Among 8 films that contain niobium, one with a work function of 4.63 eV, within 0.04 eV, is to be found. Candidates are calculated one at a time with PBEsol in Quantum ESPRESSO.

Values of mean nearest-neighbour distance from earlier calculations are given for each candidate in the table below.

```
candidate       crystal structure                     film  mean nearest-neighbour distance (Å)
TiNbAlC(10-10)              P-3m1                   10.6 Å                               2.2693
Nb2C(10-10)             CdI2 type                   13.5 Å                               2.1514
Nb2RuWN3(100)                Imm2                   10.5 Å                               2.0708
Nb9Au2(111)                     –  10 Å, Au at the surface                               2.6800
Nb2W3(010)                   Fmmm                    4.5 Å                               2.6315
TiNbC(11-20)                 P3m1                    4.6 Å                               2.0368
NbC(10-10)              NiAs type                    8.0 Å                               2.1682
NbW2Mo4(0001)                   –  13 Å, Nb at the surface                               2.6323
```

Previous results for films that contain niobium indicate that a larger mean nearest-neighbour distance mostly comes with a larger work function. Candidates were chosen with this in mind.

For NbC(10-10), taken first, the work function is 3.60 eV. The result is too low, so a crystal with a larger mean nearest-neighbour distance is taken next: Nb9Au2(111), with 2.6800 Å. It gives 4.67 eV. This crystal matches the target, so the search is stopped. Total: two runs.